### Searching crystals that contain beryllium for a set band gap

Which of 11 crystals that contain beryllium had a band gap of 7.73 eV, within 0.30 eV? We calculated one candidate after another with r2SCAN in GPAW.

Each candidate's mean nearest-neighbour distance, taken from earlier calculations, is given in the table.

| candidate | structure | mean nearest-neighbour distance (Å) |
|---|---|---|
| BaBe2Sb2 | I4/mmm | 2.75 |
| Be2SeS | P-4m2 | 2.16 |
| BeIn2P2S | P-6m2 | 2.34 |
| BeSO4 | I-4 | 1.50 |
| ZnBeSe2 | P3m1 | 2.29 |
| Be4TeSe3 | P-43m | 2.28 |
| BeO | wurtzite | 1.65 |
| Ba2BeN2 | I4/mmm | 2.02 |
| ZnBeGaCuS4 | I-4 | 2.20 |
| Ti3BeGa2 | P-3m1 | 2.64 |
| CaBe2P2 | P-3m1 | 2.36 |

Among crystals that contain beryllium, earlier results had shown that the band gap was mostly smaller where the mean nearest-neighbour distance was larger. We used this to pick candidates.

1. The first candidate was CaBe2P2, with a band gap of 1.03 eV.
2. Since the result was too low, we chose BeSO4, with a smaller mean nearest-neighbour distance of 1.50 Å. It gave 7.82 eV.

After two runs, BeSO4 gave 7.82 eV and met the target.